This memo sets out a search for the biaxial strain in the (001) plane giving Rb2PdCl4 (P4/mmm) a volume per atom of 35.0 Å³ within 0.1 Å³, using PBE calculations in CP2K. Calculations can only be run at the following settings: 0, +0.8, +1.6 and +2.4 %.

A first calculation at 0 % yields 34.7 Å³. The result stands too low, and stretching a crystal usually gives it more volume. On that basis +1.6 % is chosen next and gives 35.4 Å³.

A straight line through the last two runs suggests +0.69 %. The nearest setting that can be used is +0.8 %, giving 35.0 Å³. That lies within tolerance, and no further runs are needed.